## Which biaxial strain in the (001) plane brings the volume per atom of CuIr2 (I4/mcm) to a set value

Using PBEsol in VASP 6.6.1, we calculate the volume per atom of CuIr2 (I4/mcm) at several values of the biaxial strain in the (001) plane until it reaches 13.612 Å³, within 0.030 Å³. Here the available settings are -2, -1, 0, +1 and +2 %, and results exist for no others.

At 0 %, the first run gives a value of 13.456 Å³. We know that stretching a crystal usually gives it more volume. With the value so far too low, this tells us to continue with +2 %, and that run yields 13.745 Å³. Drawing a straight line through the last two results, we expect the target near +1.1 %. We therefore run at +1 %, the closest available setting, and obtain 13.592 Å³. That is close enough to the target, and the search is complete after three runs.